Our goal: tune the strain along the line at right angles to a shortest lattice vector under uniaxial stress until the mean nearest-neighbour distance of NiO (single layer) comes to 1.9328 Å, to within 0.0007 Å. Each run is a PBE calculation done in SIESTA. The list of possible settings is short: -1.6, -0.8, 0, +0.8 and +1.6 %. Nothing outside that list can be run.

Starting at 0 %, we get 1.9260 Å.

The value so far is too low. We know that stretching a crystal usually moves its atoms apart, so the next setting should be on the side this points to. That is +1.6 %, and it gives 1.9328 Å.

This result is close enough to the target of 1.9328 Å, which ends the search.